### Setting the volume per atom of SiGeO4 (Cmmm) by adjusting the biaxial strain in the (001) plane

Using PBEsol in VASP 6.6.1, we look for the biaxial strain in the (001) plane that brings the volume per atom of SiGeO4 (Cmmm) to 9.008 Å³, within 0.030 Å³. The set of possible runs is fixed: -1.5, 0, +1.5 and +3 %.

The first run, at 0 %, gives 8.623 Å³. So far the result is too low, and we know that stretching a crystal usually gives it more volume. That points to +3 % as the next setting. It gives 9.008 Å³. The result lies within the tolerance, which ends the search after two runs.